Tuning the mean nearest-neighbour distance of Ta (bcc) by share of Ta replaced by Nb

Target: a mean nearest-neighbour distance of 2.8418 Å for Ta (bcc), within 0.0006 Å. Calculations with PBEsol in VASP 6.6.1 search over share of Ta replaced by Nb. Available settings for runs: 0, 25, 50, 75 and 100 %, and none in between.

The search starts at 100 % and gets 2.8312 Å. The first run sat at the edge of the settings and fell short. Only one side is left to try. 50 % comes next and yields 2.8373 Å. Not far enough yet. Continuing to 0 % gives 2.8422 Å. That is close enough to 2.8418 Å, within tolerance, so no further run is made. Interpolation between the runs gives about 4.1 % for exactly 2.8418 Å.